Among 8 crystals that contain chlorine, which one has a longitudinal speed of sound of 3.275 km/s, within 0.070 km/s? To answer this, we calculate the longitudinal speed of sound with LDA in CP2K, one candidate after another.

We already know the mean atomic mass of all candidates. It is listed below.

```
candidate                   mean atomic mass (u)
Ca2BiCl (P3m1)                                81
Ca3AsCl3 (Pm-3m)                              43
Ca3PCl3 (Pm-3m)                               37
CsCdCl3 (cubic perovskite)                    70
Ca3SbCl3 (Pm-3m)                              50
CsRbAgSbCl6 (F-43m)                           66
CaCl2 (Pnnm)                                  37
CdCl2 (Pnnm)                                  61
```

The choice is guided by a trend. For crystals that contain chlorine, those with a higher mean atomic mass mostly show a lower longitudinal speed of sound. The first candidate is CdCl2. Its longitudinal speed of sound comes out as 3.808 km/s. Too high. We move to a higher mean atomic mass and select CsCdCl3, with 70 u. There the value is 3.940 km/s. Contrary to the guide, CsCdCl3 took us further from the target. Evidently the mean atomic mass does not decide everything. We go on. Since the value is too high, a higher mean atomic mass is needed. Ca2BiCl, with 81 u, gives 3.317 km/s. The target is reached with Ca2BiCl, at 3.317 km/s. In total, three runs were needed.